For Ti2N (I4_1/amd), the biaxial strain in the (100) plane is sought at which the density amounts to 4.834 g/cm³, with a tolerance of 0.005 g/cm³. Calculations with PBE in CP2K serve to find it. The settings open to calculation are restricted to -1.5, -1, -0.5 and 0 %.

A value of 4.764 g/cm³ results from the first run, at 0 %.

Because the current result is too low and stretching a crystal usually lowers its density, the search proceeds to −1 %. The value found there is 4.831 g/cm³. This is within the tolerance, and the search ends.